## How to tune the mean nearest-neighbour distance of SnSb2Te4 (R-3m) through the strain along [1-100] under uniaxial stress

We look for the strain along [1-100] under uniaxial stress at which SnSb2Te4 (R-3m) has a mean nearest-neighbour distance of 3.058 Å. A result within 0.001 Å of this counts as a match. All runs use r2SCAN+rVV10 in VASP. Only the following settings are open to us for calculations: -1.5, -0.75, 0, +0.75 and +1.5 %. Any answer must come from one of these.

We begin at 0 %. This first run gives 3.062 Å. Let us use what we know from physics. The current value is too high, and stretching a crystal usually moves its atoms apart. That points us toward −1.5 %, and the calculation gives 3.048 Å. A linear estimate from the last two runs puts the target at about −0.43 %. The nearest setting we can use is −0.75 %, which gives 3.055 Å. The search stops here with no match. A straight line between the results for −0.75 % and 0 % reaches 3.058 Å at about −0.43 %, but those two neighbouring settings are the nearest we can use, and neither result is within the tolerance. The closer one is −0.75 %, at 3.055 Å.